**Crystals that contain magnesium and the search for a wanted effective electron mass**

Using PBE+D3 in SIESTA, we calculate the effective electron mass of 9 crystals that contain magnesium one after the other until one reaches 0.238 mₑ within 0.006 mₑ. The starting point is the minimum direct gap of each candidate, which earlier calculations supply as follows.

```
candidate   structure  minimum direct gap (eV)
MgZn2CdTe4      P-4m2                     1.41
Mg4TeSe3        P-43m                     2.35
Mg6TeSeS4          R3                     2.71
Mg2SiGeN4          Pc                     3.51
MgZnCd2S4      P222_1                     1.96
Mg3HgTeS3          Cm                     1.14
MgHgI4          P-4m2                     1.96
MgZnSe2           R3m                     1.80
MgZnO2           R-3m                     2.90
```

The choice of candidates draws on earlier results for crystals that contain magnesium: within this group, a larger effective electron mass mostly accompanies a larger minimum direct gap. We take MgZn2CdTe4 first and obtain an effective electron mass of 0.108 mₑ. Since the result falls short of the target, the next candidate has a larger minimum direct gap. We take Mg6TeSeS4 (2.71 eV) and find 0.235 mₑ. With this crystal the search reaches its goal. It takes two runs in all.